The target is a density of 8.261 g/cm³ for RuSi (P2_13), with a tolerance of 0.010 g/cm³. We vary the biaxial strain in the (111) plane and compute each setting with HSE06 in the unnamed plane-wave code. We restrict the calculations to the settings -0.75, 0, +0.75 and +1.5 %, since the setup admits no others.

We begin with a run at 0 %. It gives 8.350 g/cm³. So far the value is too high. We know that stretching a crystal usually lowers its density. The next run therefore uses +0.75 % and returns 8.264 g/cm³. This lies within the tolerance, and the search ends after two runs.